Target: a band gap of 3.481 eV, give or take 0.100 eV. Candidates: 12 crystals that contain lutetium. Method: HSE06@PBE in GPAW 26.7.0, one crystal per run. Structure relaxation was done separately, with PBE.

For each candidate we already have the mean atomic mass:

\begin{tabular}{lrr}
\hline
candidate & structure & mean atomic mass (u) \\
\hline
LuYO3 & P-3m1 & 62.37 \\
BaCaLuAsO6 & P4\_2/mmc & 52.33 \\
CsLuTeSe & Pmm2 & 128.61 \\
LuYGaN3 & Imm2 & 62.60 \\
KLuS2 & R-3m & 69.55 \\
Lu4S5O & Cm & 87.62 \\
LuGaIn2O6 & R3 & 57.03 \\
La2LuAl3O9 & Cmmm & 45.18 \\
La5LuO9 & P3m1 & 67.57 \\
Lu2Se2S & P-6m2 & 107.99 \\
LaLu2YO6 & R32 & 67.38 \\
Lu2SO2 & P-3m1 & 82.80 \\
\hline
\end{tabular}

Among crystals that contain lutetium, a higher mean atomic mass has mostly gone with a smaller band gap in earlier results, so the search uses that.

Starting with La5LuO9, we get a band gap of 5.805 eV. Since that is too high, we pick a crystal with a higher mean atomic mass, namely Lu2Se2S at 107.99 u. It gives 1.901 eV. A straight line through the last two results puts the target at a mean atomic mass of about 91.63 u. Of the candidates left, Lu4S5O comes nearest, at 87.62 u, and gives 2.867 eV. Linear estimate from the last two results: a mean atomic mass of about 74.67 u. The closest remaining candidate is KLuS2 (69.55 u). Result: 3.425 eV. So this is the crystal we were looking for.